The lattice parameter a of GaIn5Te2Se4 (single layer) should come to 4.0467 Å, within 0.0100 Å. I searched for the share of In replaced by Al that does this, using PBEsol in VASP. The calculations can only be done at 0, 40, 60, 80 and 100 %, so those are the values to pick from.

At 60 %, the result was 3.9255 Å. The value was too low. With one point I didn't know the direction, so I tried 80 %. That gave 3.8885 Å. That step made it worse. I tried 40 % on the opposite side. The result was 3.9568 Å. The last step moved toward the target without reaching it. A run further along, at 0 %, gave 4.0512 Å. This lies within the tolerance of the target. The search took four runs.

Below is each run I described, in the same order.

```
share replaced (%)   a (Å)
60                  3.9255
80                  3.8885
40                  3.9568
0                   4.0512
```